To find which of 8 crystals of space group Immm that contain copper reached a density of 5.0 g/cm³, within 0.2 g/cm³, candidates were calculated singly with PBEsol in VASP 6.6.1.

For each candidate, the mean atomic mass was known beforehand:

```
candidate	mean atomic mass (u)
Al2Cu	39
Li2Cu2NCl	32
NiCu2Ru2	78
Cu5Br2Cl3	58
AlCoCu2	53
Sr2Cu3O5	45
Al3Cu2	42
NiCu2Rh2	78
```

For crystals of space group Immm that contain copper, earlier results suggested that a higher mean atomic mass usually meant a higher density, so the search followed that lead.

First came Sr2Cu3O5, and its density turned out to be 6.0 g/cm³.

With the result too high, the next pick was Al2Cu, whose mean atomic mass was lower at 39 u. It gave 4.6 g/cm³.

Joining the last two results with a straight line suggested a mean atomic mass near 41 u. Al3Cu2, at 42 u, was the nearest remaining choice and gave 5.0 g/cm³.

That was close enough to 5.0 g/cm³, so this crystal was the one the search had been looking for. It took three runs.